Question: at which biaxial strain in the (0001) plane does the volume per atom of MgZnCd2O4 (P3m1) reach 13.31 Å³, within 0.04 Å³? The answer is obtained from PBEsol calculations in VASP. Calculations are available only at -4.5, -3, -1.5 and 0 %.

The search begins at 0 % with a result of 14.00 Å³.

It is known that stretching a crystal usually gives it more volume. As the value so far is too high, the search continued with −3 %. The result was 13.54 Å³.

By a linear estimate from the two latest runs, the target lies at about −4.5 %. The run is made at −4.5 %, the nearest possible setting, and gives 13.29 Å³.

The deviation from the target 13.31 Å³ is within the tolerance, so the search stops here.